Goal: among 15 crystals that contain nitrogen, one with a minimum direct gap of 3.8 eV, within 0.2 eV. I run vdW-DF-C09 in SIESTA on the candidates one after the other.

Listing the mean nearest-neighbour distance of each candidate, taken from calculations done before:

```
candidate          mean nearest-neighbour distance (Å)
LiH2N (Fddd)                                    1.3077
Si3N4 (Fd-3m)                                   1.8185
Sr2ZrHfN4 (C2/m)                                2.3419
NaCNO (R3m)                                     1.5200
LiH2N (P-42_1m)                                 1.3203
TiSiN2O (Cc)                                    1.7221
Al3B3P2N4 (Cm)                                  1.6637
LiH2N (P4_2/ncm)                                1.3212
InAlN2 (P3m1)                                   1.9666
AlN (zinc blende)                               1.9039
Hf3Ge3N8 (R3)                                   1.9134
YScIn2N4 (P2/m)                                 2.3111
LiSiNO (Pca2_1)                                 1.7315
Hf2CN4 (P-3m1)                                  1.7263
Ge3Sn3N8 (R3)                                   1.9368
```

Among crystals that contain nitrogen, a larger mean nearest-neighbour distance has mostly gone with a smaller minimum direct gap in earlier results, so I let that guide the choice.

Candidate 1 is YScIn2N4. Result: 2.0 eV.

That falls short, so I went to a smaller mean nearest-neighbour distance with Ge3Sn3N8 (1.9368 Å): 0.8 eV.

With Ge3Sn3N8 the result got further from the target, so the mean nearest-neighbour distance alone does not decide it. To bring the value up I chose LiH2N (P-42_1m), whose mean nearest-neighbour distance of 1.3203 Å is smaller. Its result is 3.8 eV.

Close enough to 3.8 eV. This is the one.